This entry searches for the pressure at which SiGe (zinc blende) has a density of 4.052 g/cm³, within 0.010 g/cm³. All runs use r2SCAN in VASP. Runs are available only at 0, 1.5, 3, 4.5 and 6 GPa.

Starting at 0 GPa gives 3.927 g/cm³. So far the value is too low. The search moves to 1.5 GPa because pressure raises the density. Result: 3.994 g/cm³. By a straight line through the last two results, the target lies near 2.8 GPa. So the next run is at 3 GPa. It gives 4.058 g/cm³. That is close enough to 4.052 g/cm³. Search done after three runs.